# Tuning Zr (hcp) to a set density of states near the Fermi level through the biaxial strain in the (10-10) plane

Search for Zr (hcp): at what biaxial strain in the (10-10) plane is the density of states near the Fermi level equal to 1.051 states/eV per atom, within 0.007 states/eV per atom? Each run is a PBEsol calculation in Quantum ESPRESSO 7.5. Runs are available only at 0, +1, +2 and +3 %.

Run 1 at 0 % gives 1.022 states/eV per atom. The first run sat at an extreme setting and came out too low. That leaves settings on one side only. +2 % is next. It gives 1.107 states/eV per atom. A straight line through the two latest runs meets the target at about +0.7 %. At +1 %, the nearest setting, the run gives 1.054 states/eV per atom. That is close enough to 1.051 states/eV per atom. Search done after three runs.